This section looks for a crystal among 12 crystals of space group Pm-3m that contain nitrogen whose shear modulus is 32.03 GPa, give or take 6.00 GPa. Candidates are calculated one by one with PBEsol in VASP 6.6.1. The formation energy of every candidate is already known from earlier calculations. The table below collects these values.

```json
[
  {"candidate": "Sc3TiN4", "formation energy (eV/atom)": -2.0450},
  {"candidate": "Cr4CN3", "formation energy (eV/atom)": -0.3548},
  {"candidate": "CdNi3N", "formation energy (eV/atom)": -0.1648},
  {"candidate": "Ca3GeN", "formation energy (eV/atom)": -0.8086},
  {"candidate": "Sc3HfN4", "formation energy (eV/atom)": -2.1396},
  {"candidate": "La3InN", "formation energy (eV/atom)": -0.9426},
  {"candidate": "YTi3N4", "formation energy (eV/atom)": -1.7082},
  {"candidate": "Sc3ZrN4", "formation energy (eV/atom)": -2.1131},
  {"candidate": "La4AsN3", "formation energy (eV/atom)": -1.1138},
  {"candidate": "Hf3InN4", "formation energy (eV/atom)": -1.3102},
  {"candidate": "ScZr3N4", "formation energy (eV/atom)": -2.0305},
  {"candidate": "GaCu3N", "formation energy (eV/atom)": 0.2488}
]
```

Looking at earlier results for crystals of space group Pm-3m that contain nitrogen, a higher formation energy usually comes with a lower shear modulus. The search makes use of this.

1. The first candidate is YTi3N4, with a shear modulus of 170.36 GPa.
2. Too high, so a higher formation energy is called for. The next choice is GaCu3N, at 0.2488 eV/atom, and it yields 33.16 GPa.

That makes it the crystal the search was after, and it ends after two runs.